We seek the biaxial strain in the (110) plane at which HfAl3 (I4/mmm) has a density of 6.19 g/cm³, to within 0.02 g/cm³. The density is calculated with r2SCAN using VASP. Consider only 0, +1, +2 and +3 %, since runs at any other setting are not possible here.

At 0 %, the calculation yields 6.40 g/cm³. With the value too high, the next setting is chosen on the side indicated by the fact that stretching a crystal usually lowers its density. This is +1 %, and the result is 6.29 g/cm³. A linear estimate based on the last two runs gives about +1.9 %. At +2 %, the nearest available setting, the result is 6.19 g/cm³. The tolerance is satisfied, and the search is complete.